For InNi2SbO6 (R3), the biaxial strain in the (0001) plane is adjusted until the calculated density lies within 0.010 g/cm³ of 6.991 g/cm³. All runs use PBEsol in VASP. The set of permitted settings is restricted to -3, -2, -1 and 0 %.

A first calculation at 0 % returns 6.837 g/cm³. It is known that stretching a crystal usually lowers its density. With the present value too low, the next run uses -1 % and gives 6.895 g/cm³.

From the last two runs a linear estimate gives about -2.7 %, so the next run is at -3 %, the nearest setting to it. It returns 7.016 g/cm³. The target lies between the results at -3 % and -1 %, so the next run is at -2 %, between the two. It gives 6.955 g/cm³. Between the neighbouring settings -3 % and -2 % the result passes 6.991 g/cm³, yet both results lie outside the tolerance. The best available setting is -3 %, giving 7.016 g/cm³. A linear estimate puts the target at roughly -2.6 %.